**Identifying a crystal with the target linear thermal expansion coefficient at 300 K among crystals of two elements**

The aim is to find, among 12 crystals of two elements, a crystal whose linear thermal expansion coefficient at 300 K is within 1.0 ×10⁻⁶/K of 52.3 ×10⁻⁶/K. Each candidate is calculated in turn with PET-OMAD-S in UPET.

The bulk modulus of each candidate, known from earlier calculations, is listed below.

<table>
<tr><th>candidate</th><th>structure</th><th>bulk modulus (GPa)</th></tr>
<tr><td>SrSi2</td><td>I4_1/amd</td><td>54.9</td></tr>
<tr><td>BaAl4</td><td>Fmmm</td><td>49.1</td></tr>
<tr><td>SrH2</td><td>Pnma</td><td>38.6</td></tr>
<tr><td>Si7Ge</td><td>Amm2</td><td>85.0</td></tr>
<tr><td>ScTi</td><td>Pmma</td><td>67.3</td></tr>
<tr><td>NiB</td><td>Cmcm</td><td>270.9</td></tr>
<tr><td>LiAg</td><td>CsCl type</td><td>48.0</td></tr>
<tr><td>BaPd</td><td>Cmcm</td><td>33.3</td></tr>
<tr><td>RbCl</td><td>CsCl type</td><td>19.8</td></tr>
<tr><td>ZrTe</td><td>WC type</td><td>99.7</td></tr>
<tr><td>TiSi</td><td>Cmcm</td><td>143.6</td></tr>
<tr><td>YNi2</td><td>cubic Laves</td><td>121.9</td></tr>
</table>

Since earlier results for crystals of two elements show that a higher bulk modulus mostly goes with a smaller linear thermal expansion coefficient at 300 K, the choice follows this trend. YNi2 comes first and gives 14.5 ×10⁻⁶/K. Too low. The next candidate has a lower bulk modulus: RbCl, at 19.8 GPa, gives 52.8 ×10⁻⁶/K. This is the crystal sought, and the search ends.